Goal: find among 16 crystals of space group P1 that contain nitrogen one with a band gap of 2.48 eV within 0.10 eV. Candidates are calculated one after another using HSE06@PBE in GPAW. The crystal structures were relaxed beforehand with PBE. Candidates and their known mean atomic mass:

| candidate | mean atomic mass (u) |
|---|---|
| ZrZn4Si2GeN8 | 37.1 |
| ZrSi4GeN8 | 27.7 |
| Mg3ZnGe2Sn2N8 | 39.6 |
| HfSi2PbN4O2 | 53.0 |
| Si2Ge3SnN8 | 36.1 |
| SiGe4SnN8 | 39.2 |
| MgZn3Ge2Sn2N8 | 44.7 |
| HfSiGe2N4O2 | 44.0 |
| SiGe3N4O2 | 33.4 |
| HfSi2GeN4O2 | 39.5 |
| Mg4SiGe2SnN8 | 31.3 |
| Al3GaIn2P2N4 | 41.5 |
| Si3GeN4O2 | 24.5 |
| Zr2N2O | 45.3 |
| Y2Ga9InN12 | 45.3 |
| Mg4Zr2SiSnN8 | 33.7 |

Earlier results for crystals of space group P1 that contain nitrogen show a trend. Those with a higher mean atomic mass mostly have a smaller band gap. This guides the choice of the next candidate. Candidate 1 is ZrSi4GeN8. The calculated band gap is 3.69 eV. That is too high. Next comes a crystal with a higher mean atomic mass: ZrZn4Si2GeN8, at 37.1 u. It gives 3.65 eV. Too high. So the next pick has a higher mean atomic mass. Y2Ga9InN12, with 45.3 u, gives 2.42 eV. The target was 2.48 eV. This crystal meets it. No further candidates are needed.